### Finding a crystal with a chosen formation energy among crystals of space group Imm2 that contain selenium

This section searches 11 crystals of space group Imm2 that contain selenium for a formation energy of −0.5469 eV/atom within 0.0200 eV/atom. Each candidate is calculated in turn with PBEsol in VASP. Each candidate comes with a known mean atomic mass, collected in the table below.

| candidate | mean atomic mass (u) |
|---|---|
| Zn2HgTe2Se | 110.92 |
| Zn5Te2Se3 | 81.90 |
| BeCd2SeS2 | 62.82 |
| Cd5TeSe2S2 | 91.17 |
| Zn3Se2S | 64.36 |
| SbAsTe2Se | 106.17 |
| Hg3Se2S | 131.96 |
| NbV2WSe8 | 84.20 |
| Cd4HgTe3Se2 | 119.10 |
| Sn2Pb3Te3Se2 | 139.98 |
| Cd3Se2S | 87.87 |

For crystals of space group Imm2 that contain selenium, earlier results link a higher mean atomic mass to a mostly higher formation energy, and the search relies on this link. We calculate SbAsTe2Se first and obtain 0.0265 eV/atom. This is too high, so we turn to a crystal with a lower mean atomic mass: BeCd2SeS2, with 62.82 u, which gives −0.6967 eV/atom. From a linear estimate through the last two results, the target lies at a mean atomic mass of about 71.80 u. The closest remaining crystal, Zn3Se2S (64.36 u), gives −0.7098 eV/atom. With Zn3Se2S, the search moves away from the target instead of toward it, so the mean atomic mass is not the only factor. To bring the result up, we take a crystal with a higher mean atomic mass, namely Zn5Te2Se3 at 81.90 u. Its result is −0.5436 eV/atom. This crystal is the one the search looks for, so it ends here.